Calculations with PBE in GPAW 26.7.0 are used to find the thickness of a film with (010) faces at which the minimum direct gap of MgZn2O3 (Imm2) comes to 1.63 eV, within 0.03 eV. The choice is limited to 4.9, 9.8, 14.7 and 19.6 Å, since these are the only settings at which runs can be made.

A first run is made at 19.6 Å. It gives 1.53 eV.

The search began at the edge of the available settings, where the result came out too low. This leaves one direction open, and the run with 14.7 Å gives 1.61 eV. The result lies within the tolerance, and the search stops here.